### On the pressure required for a given volume per atom of TaC (rock salt)

This section seeks the pressure that brings the volume per atom of TaC (rock salt) to 10.81 Å³ within 0.01 Å³, using a series of PBEsol calculations in Quantum ESPRESSO 7.5. The set of settings at which calculations were possible is limited to 0, 2, 4, 6 and 8 GPa.

A first run is made at 2 GPa, giving 10.87 Å³.
The value obtained so far is too high. Since pressure lowers the volume per atom, the next run uses 6 GPa, which gives 10.75 Å³.
A linear estimate from the last two runs places the target near 4.0 GPa. The closest setting that can be used is 4 GPa, and there the value is 10.81 Å³.
The target is thus reached within the tolerance, and the search ends here.

A summary of all runs, in the sequence in which they were made, is provided below.

| pressure (GPa) | volume per atom (Å³) |
|---|---|
| 2 | 10.87 |
| 6 | 10.75 |
| 4 | 10.81 |